## A target density of states near the Fermi level among films that contain tantalum

We search 13 films that contain tantalum for a density of states near the Fermi level of 0.527 states/eV per atom. The tolerance is 0.020 states/eV per atom. Candidates are calculated one at a time with PBE in VASP. Earlier calculations give the mean nearest-neighbour distance of each candidate. The table lists these values.

| candidate | crystal structure | film | mean nearest-neighbour distance (Å) |
|---|---|---|---|
| HfTaAlC3(001) | – | 10 Å, Al at the surface | 2.169 |
| TaNbW3(110) | I4mm | 6.8 Å | 2.721 |
| Ta3Si5Ge(001) | C2 | 19.9 Å | 2.573 |
| TaSiC2(11-20) | P6_3mc | 8.0 Å | 1.913 |
| TaNbCN(11-20) | P3m1 | 7.5 Å | 2.140 |
| TiTa2Si4Ge2(001) | C222 | 6.7 Å | 2.594 |
| Ta4N5(001) | I4/m | 6.4 Å | 2.068 |
| HfTa2O6(10-10) | P-3m1 | 12.6 Å | 2.017 |
| Ta2Se(100) | P4/nmm | 5.0 Å | 2.603 |
| TaW2N3(10-10) | – | 8 Å, Ta at the surface | 2.008 |
| TiTaSi2(11-20) | R-3m | 3.6 Å | 2.450 |
| TaAl2Ni(100) | I-4m2 | 5.7 Å | 2.613 |
| ZrTa4C5(010) | Immm | 6.8 Å | 2.184 |

Earlier results on films that contain tantalum help here. Where the mean nearest-neighbour distance is larger, the density of states near the Fermi level is mostly higher. The next candidate is chosen on this basis. We calculate Ta4N5(001) first. Its density of states near the Fermi level is 0.342 states/eV per atom. We are below the target. We pick a crystal with a larger mean nearest-neighbour distance. That is HfTaAlC3(001), with 2.169 Å, and it gives 0.543 states/eV per atom. This is the crystal we wanted. No further candidates are needed.